### A crystal with a chosen longitudinal speed of sound among crystals of four elements

Among 14 crystals of four elements, which one has a longitudinal speed of sound of 4.48 km/s to within 0.20 km/s? I find out by calculating candidates one by one with PET-OMAD-S, in UPET.

For each candidate, the table gives its volume per atom from earlier calculations.

```
candidate,volume per atom (Å³)
TaNbWP3 (Cm),15.0
Si4GeSn2C5 (Cm),13.5
Sn3TeSe3S2 (R3),25.9
Sr2Zn4InTl (R-3m),22.1
YSc3Pt4Sb4 (P-43m),21.5
Cd2HgTe2Se (P3m1),32.3
Al3SbAsP (Cm),23.9
NbAl7Rh3W (P312),14.8
Ga2InBAs4 (Pm),21.5
SrZnPdSi2 (I-4m2),18.0
Al3Ga2Sb4As (Imm2),27.6
Sc4AlInN6 (Cm),10.9
Zn2HgSe2S (I-4m2),23.2
AlGa2In2Sb5 (C222_1),31.0
```

Earlier results for crystals of four elements show that those with a larger volume per atom mostly have a lower longitudinal speed of sound, and I use this to guide the choice.

I start with Sr2Zn4InTl and obtain 2.96 km/s. That is too low, so I turn to a crystal with a smaller volume per atom: TaNbWP3, whose volume per atom is 15.0 Å³. It gives 5.92 km/s. A straight line through the last two results puts the target at a volume per atom of about 18.5 Å³. Of the candidates left, SrZnPdSi2 comes nearest with 18.0 Å³, and it gives 5.20 km/s. To bring the value down I take YSc3Pt4Sb4, whose volume per atom of 21.5 Å³ is larger. It yields 4.47 km/s. This crystal meets the target of 4.48 km/s, so the search ends here.